Which of 8 crystals of three elements has a longitudinal speed of sound of 3.814 km/s, within 0.100 km/s? I calculated the longitudinal speed of sound with SevenNet-0 in SevenNet, one candidate at a time. I start from the volumes per atom obtained in earlier calculations, which the table below gives for each candidate.

<table>
<tr><th>candidate</th><th>structure</th><th>volume per atom (Å³)</th></tr>
<tr><td>CoNi2Cu</td><td>Pmm2</td><td>11.1</td></tr>
<tr><td>FePI</td><td>Pmn2_1</td><td>18.2</td></tr>
<tr><td>Nb6AlIn</td><td>Pm-3</td><td>18.4</td></tr>
<tr><td>ZnCuSe2</td><td>R3m</td><td>22.4</td></tr>
<tr><td>AlGa2Co3</td><td>I4/mmm</td><td>11.9</td></tr>
<tr><td>Al2CoRh</td><td>P4/mmm</td><td>12.7</td></tr>
<tr><td>Te2SO9</td><td>Cmmm</td><td>13.5</td></tr>
<tr><td>LaScO3</td><td>cubic perovskite</td><td>13.6</td></tr>
</table>

For crystals of three elements, earlier results indicate that a larger volume per atom mostly goes with a smaller value of longitudinal speed of sound, and I chose the candidates with this in mind. For the first candidate, LaScO3, the longitudinal speed of sound is 6.966 km/s. The result lies above the target, so the next candidate was ZnCuSe2, with a larger volume per atom of 22.4 Å³. Its result is 3.802 km/s. This crystal is the one I was looking for.